## A search through crystals that contain rhenium for a wanted minimum direct gap

Which of 8 crystals that contain rhenium has a minimum direct gap of 3.80 eV, within 0.08 eV? To answer this, the minimum direct gap was calculated one candidate at a time using PBE in SIESTA.

Since the mean atomic mass is already available for every candidate, it is given in the following table.

```
candidate           mean atomic mass (u)
RbReO4 (I4_1/a)                    55.95
BaCaRe2H18 (P-3m1)                 25.82
NaReO4 (I4_1/a)                    45.53
AgReO4 (I4_1/a)                    59.68
ReP3 (Pnma)                        69.78
Y3ReO8 (Cmcm)                      48.41
Ba2NaReO6 (Fm-3m)                  57.99
La3ReO8 (Cmcm)                     60.91
```

Previous results for crystals that contain rhenium reveal a tendency for a higher mean atomic mass to accompany a smaller minimum direct gap, and the candidates were chosen with this in mind. The first candidate is Ba2NaReO6, whose minimum direct gap comes out as 1.93 eV. This is too low, so the next candidate should have a lower mean atomic mass: NaReO4, with a mean atomic mass of 45.53 u, which gives 3.77 eV. This meets the target of 3.80 eV within the tolerance, so the search ends with this crystal after two runs.